Screening crystals that contain tellurium for a target volume per atom

One of 8 crystals that contain tellurium is wanted with a volume per atom of 19.120 Å³, within 0.500 Å³. Candidates are calculated one at a time with PBEsol, using GPAW.

What is known beforehand is the mean atomic mass of each crystal, listed in the table below.

```
candidate	structure	mean atomic mass (u)
Zn3TeSeS	Imm2	72
Ge2SnTeSe2	Imm2	92
GaIn4Te5	C2/m	117
Ga2TeS2	I4/mmm	66
InBiTeO	P4/nmm	117
MgZnCd4Te4Se2	P3m1	101
Mg2Hg2Te3Se	Pm	114
NiTe	R3m	93
```

The choice is guided by a trend seen in earlier results for crystals that contain tellurium: those with a higher mean atomic mass mostly have a larger volume per atom as well. The search starts with MgZnCd4Te4Se2, which gives 30.512 Å³. That is too high, so the next candidate should have a lower mean atomic mass: Ga2TeS2, with 66 u. It gives 19.170 Å³. The search ends with Ga2TeS2, which gives 19.170 Å³, close enough to 19.120 Å³, after two runs in all.